**Looking through crystals of space group R32 for a given density**

So here's the problem: of 13 crystals of space group R32, which one has a density of 14.450 g/cm³, to within 0.400 g/cm³? We'll compute the density one candidate at a time, with LAK in VASP 6.6.1. The table gives the mean atomic mass for each candidate, which we have already.

| candidate | mean atomic mass (u) |
|---|---|
| Ta3C2N | 96.81 |
| SrTiGa2O6 | 37.09 |
| Ta3CN2 | 97.15 |
| Mg5Au | 53.08 |
| ZrAl2PbO6 | 44.84 |
| SrZrAl2O6 | 32.88 |
| Mg5Pb | 54.79 |
| VW2N3 | 76.77 |
| VMo2N3 | 47.48 |
| LaScAl2O6 | 33.38 |
| BaZrAl2O6 | 37.85 |
| LuYAl2O6 | 41.38 |
| SrTiBi2O6 | 64.94 |

Earlier results for crystals of space group R32 show that those with a higher mean atomic mass mostly have a higher density. That gives us a way to choose the next candidate.

First we calculate BaZrAl2O6. The result is 5.671 g/cm³. Too low. We go to a higher mean atomic mass and take Ta3CN2, whose mean atomic mass is 97.15 u. That gives 14.303 g/cm³. So this crystal is the match, and the search ends after two runs.